Which of 9 crystals of two elements has a maximum zone-centre phonon frequency without LO shift of 143.7 cm⁻¹, within 4.0 cm⁻¹? We calculate the maximum zone-centre phonon frequency without LO shift for one candidate at a time, with rVV10 in the unnamed code.

Earlier calculations give the volume per atom of each candidate. The table lists them.

```
candidate        volume per atom (Å³)
TaS2 (R3m)                      20.00
InSe (R3m)                      30.65
In2Se3 (Cmc2_1)                 28.48
Sb2S3 (Pnma)                    25.48
YCl (P-3m1)                     27.78
MoTe2 (P-6m2)                   27.35
Bi3As (Cm)                      33.18
WTe2 (P6_3/mmc)                 26.63
NiCl2 (R-3m)                    20.09
```

For crystals of two elements, earlier results link the two properties: when the volume per atom is larger, the maximum zone-centre phonon frequency without LO shift is mostly lower. We choose candidates with this in mind.

We start with InSe. The result is 210.8 cm⁻¹. The result lies above the target. The next candidate needs a larger volume per atom. We take Bi3As (33.18 Å³) and get 144.7 cm⁻¹. So this crystal is the one we want. The search ends.